Screening crystals that contain nitrogen by shear modulus

Which of 11 crystals that contain nitrogen comes to a shear modulus of 162 GPa, give or take 6 GPa? To find out, PBEsol calculations in VASP 6.6.1 are run for one candidate at a time. The following table gives, for each candidate, the formation energy obtained in earlier calculations.

| candidate | structure | formation energy (eV/atom) |
|---|---|---|
| Sc3TiN4 | Pm-3m | −2.05 |
| Y3InN4 | P4/mmm | −1.37 |
| GaNO4 | I-4 | −0.72 |
| Mn3GaN | Pm-3m | −0.43 |
| GaB2N3 | Imm2 | −0.92 |
| TiNbNO3 | P2_1 | −2.50 |
| Sc2AlN3 | Immm | −1.76 |
| LiRuN | P6_3mc | −0.17 |
| LiCdN | P2_1/c | 0.01 |
| Zr2Hf3N5 | Immm | −1.98 |
| BaLi4N2 | I4_1/amd | −0.46 |

Earlier results for crystals that contain nitrogen show that those with a higher formation energy mostly have a lower shear modulus, and this guides the choice of candidates. The search opens with BaLi4N2, for which the result is 21 GPa. That is too low, so a crystal with a lower formation energy is chosen next: Sc3TiN4, whose formation energy is −2.05 eV/atom. It gives 181 GPa. Following a straight line through the last two results, the target should lie at a formation energy of about −1.86 eV/atom. The nearest candidate still available is Sc2AlN3, with −1.76 eV/atom, and it gives 159 GPa. The value is close enough to the target of 162 GPa, so the search ends with this crystal.